Out of 13 crystals that contain cadmium, I wanted one whose formation energy came to -0.4918 eV/atom within 0.0900 eV/atom. I ran LDA calculations in Quantum ESPRESSO, one candidate after another.

For each candidate, the mean nearest-neighbour distance from earlier calculations is shown in the table.

\begin{tabular}{lr}
\hline
candidate & mean nearest-neighbour distance (Å) \\
\hline
Mg4CdNiO6 (P2/m) & 2.077 \\
Cd2IBr3 (P-6m2) & 2.676 \\
Cs2CdSe2O6 (R-3m) & 2.007 \\
LiCdPtSn (F-43m) & 2.783 \\
CdAu2SiTe4 (I-42m) & 2.617 \\
MgCdNi4O8 (F-43m) & 1.937 \\
CdSnO3 (R-3) & 2.072 \\
CdAg2Pb (Heusler) & 2.955 \\
CdP2O6 (P-31m) & 1.760 \\
CdS (WC type) & 2.702 \\
V2ZnCdO7 (C2) & 1.773 \\
Li2CdPb (Heusler) & 2.861 \\
ZrCdO3 (R-3) & 2.067 \\
\hline
\end{tabular}

For crystals that contain cadmium, a larger mean nearest-neighbour distance had mostly gone with a higher formation energy in earlier results. I chose candidates with that in mind.

First I calculated CdSnO3. Its formation energy was -1.7234 eV/atom.

The result fell short, so the next pick was Cd2IBr3, which has a larger mean nearest-neighbour distance (2.676 Å). That gave -0.8192 eV/atom.

From a linear estimate based on the last two results, the target corresponded to a mean nearest-neighbour distance of roughly 2.895 Å. The closest remaining candidate was Li2CdPb, at 2.861 Å, which gave -0.3284 eV/atom.

The last two points, on a straight line, pointed to a mean nearest-neighbour distance of about 2.799 Å. Among the remaining crystals, LiCdPtSn with 2.783 Å was closest. It gave -0.5167 eV/atom.

That matched the target of -0.4918 eV/atom within the tolerance, which made this crystal the answer.